## Searching crystals of space group C2/m for a target volume per atom

Which of 14 crystals of space group C2/m reaches a volume per atom of 7.887 Å³, within 0.400 Å³? We answer by computing candidates in turn with MACE-MPA-0 in MACE.

The table below lists the known mean atomic mass of each candidate.

| candidate | mean atomic mass (u) |
|---|---|
| MgTa2O6 | 53.6 |
| YSc2GaN4 | 38.1 |
| Sc2Ti2O7 | 27.1 |
| Mg4ZnS5 | 32.3 |
| CuAu5Sn6 | 146.7 |
| Ta2Zn2O7 | 55.0 |
| BaZrAl8 | 44.4 |
| Sr2HfSnO6 | 56.8 |
| YScIn2N4 | 52.4 |
| Mg2Zn | 38.0 |
| Zr4ZnPt | 104.2 |
| Pb5Se3S2 | 133.7 |
| Si3CO8 | 18.7 |
| TiWSi4 | 57.3 |

The choice of candidates follows a trend in earlier results for crystals of space group C2/m. There, a higher mean atomic mass mostly comes with a larger volume per atom.

The search begins with CuAu5Sn6. Its volume per atom is 23.134 Å³.

The value lies above the target, so we move to a lower mean atomic mass. Mg2Zn has 38.0 u and gives 19.772 Å³.

This exceeds the target. The next candidate has a lower mean atomic mass. We choose Sc2Ti2O7, with 27.1 u, which yields 13.518 Å³.

Since the value is above the target, we try Si3CO8, with a lower mean atomic mass of 18.7 u. This gives 8.123 Å³.

The search is complete after four runs, as this crystal meets the target within the tolerance.